## Finding the pressure that gives Al3Ni9C (P4/mmm) the wanted volume per atom

For Al3Ni9C (P4/mmm), we look for the pressure at which the volume per atom comes to 10.81 Å³, allowing 0.02 Å³ either way. We use PBE in Quantum ESPRESSO for each calculation. We can only run the calculations at the following settings: 0, 3, 6 and 9 GPa. Values in between are not available.

We start at 0 GPa and get 11.14 Å³.

So far the value is too high. Here some physics helps: pressure lowers the volume per atom. Following that, we try 6 GPa and get 10.80 Å³.

Good, that lies within the tolerance of the target value. The search ends here.